The aim is to find which of 8 crystals of three elements has an effective hole mass of 0.85 mₑ, within 0.03 mₑ, calculating one candidate at a time with AM05+U in VASP. Listed here is band gap for the candidates, as found in earlier calculations.

```
candidate  structure  band gap (eV)
Sr3CaO4        Pm-3m          3.242
Sr3PbO4        Pm-3m          1.569
NbAg3S4        P-43m          1.679
BaSr3O4        Pm-3m          2.424
Cd5Te3Se2      I-4m2          0.506
Mg2ZnO3        P-3m1          3.615
Sr3NiO4        Pm-3m          0.758
MgZnO2        P4/mmm          2.445
```

For crystals of three elements, earlier results indicate that effective hole mass is mostly larger where band gap is larger. The search uses this to pick candidates.

A first calculation on Mg2ZnO3 yields 1.14 mₑ. Since the result is too high, MgZnO2 is chosen next for its smaller band gap of 2.445 eV, and it gives 0.80 mₑ. Too low. Next is Sr3CaO4, whose band gap of 3.242 eV is larger, with a result of 0.84 mₑ. The search is complete after three runs, since this crystal meets the target.